This section searches 8 crystals that contain gallium for one with a Young's modulus of 119.98 GPa, to within 4.00 GPa. Candidates are calculated one at a time with MACE-MPA-0 in MACE 0.3.16.

The following table collects the mean nearest-neighbour distance of every candidate, taken from earlier calculations.

```
candidate,structure,mean nearest-neighbour distance (Å)
ScGa11Ge6O30,P1,1.842
GaIn2Sb3,P3m1,2.776
ThGaSi,I-4m2,2.667
AlGa3Sb2As2,R3m,2.552
Ga3In3As2P4,Cm,2.460
Cs2GaAuI6,P4/mmm,3.148
Ta3GaRu2,P4/mmm,2.760
GaNi2As,Pmc2_1,2.367
```

The choice was guided by a trend seen in earlier results for crystals that contain gallium, namely that a larger mean nearest-neighbour distance mostly comes with a lower Young's modulus.

For GaIn2Sb3, the first candidate, the Young's modulus is 50.80 GPa.

The value falls short of the target, and the search therefore moves to a smaller mean nearest-neighbour distance. For GaNi2As, with a mean nearest-neighbour distance of 2.367 Å, the result is 122.44 GPa.

This crystal therefore meets the target of 119.98 GPa, and no further candidates need to be examined.